The task is to find the share of Al replaced by B at which AlN (wurtzite) has a volume per atom of 10.44 Å³, within 0.20 Å³. For this, calculations are made with r2SCAN in the unnamed code. For this question, the settings at which runs can be carried out are 0, 12.5, 50, 75 and 100 %, and no others.

The search is started at 75 %, where 6.97 Å³ is obtained. This value is too low. From a single run it cannot be told in which direction to go, so a second run is made at 12.5 %. It gives 9.80 Å³. The target has not yet been reached, although the last step went the right way. A run further on, at 0 %, gives 10.40 Å³. The target is therefore met within the tolerance, and the search ends here after three runs.

A complete list of the runs, in the order in which they were made, is given below.

```
share replaced (%)	volume per atom (Å³)
75	6.97
12.5	9.80
0	10.40
```